Task: find which of 11 crystals of space group P4/mmm has a mean nearest-neighbour distance of 2.791 Å, within 0.030 Å. The mean nearest-neighbour distance is calculated for one candidate at a time with MACE-MPA-0 in MACE.

Candidates and their known mean atomic mass:

```
candidate   mean atomic mass (u)
Cr5Mo3                     68.48
Ba3Hf2PbO9                 74.68
CoCu                       61.24
Cs2GaAuI6                 129.39
Al5Cu                      33.08
InNi2Ag                    85.02
LaIn2Sn                   121.81
Sc2CoPb                    89.01
Ti5Cu3                     53.75
Na5CoSO2                   26.44
GaCuTeSe                   84.96
```

The choice is guided by earlier results for crystals of space group P4/mmm: a higher mean atomic mass there mostly comes with a larger mean nearest-neighbour distance. Cr5Mo3 comes first and gives 2.574 Å. The result lies below the target, so the search moves to a higher mean atomic mass. Sc2CoPb, at 89.01 u, gives 2.827 Å. The last two results give a linear estimate of about 86.09 u for the mean atomic mass, so InNi2Ag, at 85.02 u, is next. It gives 2.698 Å. The search ended without a match. Based on the results so far and the search rule, the wanted crystal should have a mean atomic mass between 85.02 u and 89.01 u, but no untried candidate falls in that range. The closest result was that of Sc2CoPb, at 2.827 Å.